# Ba2ZrHfO6 (P4/mmm): steering its lattice parameter a with the pressure

Which pressure brings the lattice parameter a of Ba2ZrHfO6 (P4/mmm) to 4.2293 Å, give or take 0.0030 Å? Runs with MACE-MPA-0 in MACE settle it. The available runs cover 0, 1.5, 3, 4.5 and 6 GPa and nothing in between.

We start at 6 GPa and obtain 4.1806 Å. It is known that pressure usually shortens the lattice parameters. With the current value too low, the search moves to 4.5 GPa and obtains 4.1924 Å. A straight line through the last two runs reaches the target at about −0.2 GPa. The nearest available setting is 0 GPa, which gives 4.2308 Å. With the target reached within the tolerance, no further runs are needed. In total the search took three runs.